We seek, among 14 crystals that contain zinc, a crystal whose longitudinal speed of sound is 6.19 km/s, to within 0.10 km/s. Candidates are calculated one after another with PET-OMat-S in UPET. For each candidate, the mean nearest-neighbour distance is already known from previous calculations. The table below shows these values.

\begin{tabular}{lr}
\hline
candidate & mean nearest-neighbour distance (Å) \\
\hline
MgZnCd2Te4 (Pmm2) & 2.76 \\
ZnCo2Te4 (spinel) & 2.60 \\
NbV2Zn (Ama2) & 2.51 \\
ZnAl2O4 (spinel) & 1.94 \\
ZnFeTe2 (P-3m1) & 2.65 \\
ZnIr (CsCl type) & 2.63 \\
Zn4TeSe3 (P-43m) & 2.52 \\
Ba3Sr3Zn2N6 (P-6) & 2.27 \\
La2ZnPd (P4/mmm) & 3.21 \\
DyLuZn17 (R3m) & 2.62 \\
MgZn2HgS4 (P3m1) & 2.40 \\
HfZnFe2O6 (R3) & 2.00 \\
ZnO (zinc blende) & 2.00 \\
MgHf4ZnI2N6 (I4/mmm) & 2.30 \\
\hline
\end{tabular}

Among crystals that contain zinc, a larger mean nearest-neighbour distance has in earlier results mostly gone together with a lower longitudinal speed of sound. The search draws on this tendency.

Starting with ZnCo2Te4, we obtain 3.77 km/s. The next candidate, HfZnFe2O6, has a smaller mean nearest-neighbour distance of 2.00 Å, since the last result was too low. It gives 6.21 km/s. This meets the target of 6.19 km/s within the tolerance. The crystal sought has been found after two runs.